Finding the biaxial strain in the (001) plane at which GaAs (zinc blende) has the density we want

Here is the question. At which biaxial strain in the (001) plane does the density of GaAs (zinc blende) reach 4.97 g/cm³, within 0.01 g/cm³? We answer it with PBE calculations in ABINIT. The catch is that runs exist for 0, +1.5, +3 and +4.5 % and for nothing in between.

At +3 %, the first run gives 4.89 g/cm³.

Right now we are too low. From physics, stretching a crystal usually lowers its density. So the next run should use 0 %. That run gives 5.06 g/cm³.

From a straight line through the last two runs, the target sits at roughly +1.6 %. Running at +1.5 %, the closest option, gives 4.97 g/cm³.

That result falls inside the tolerance. The search ends here, with three runs in total.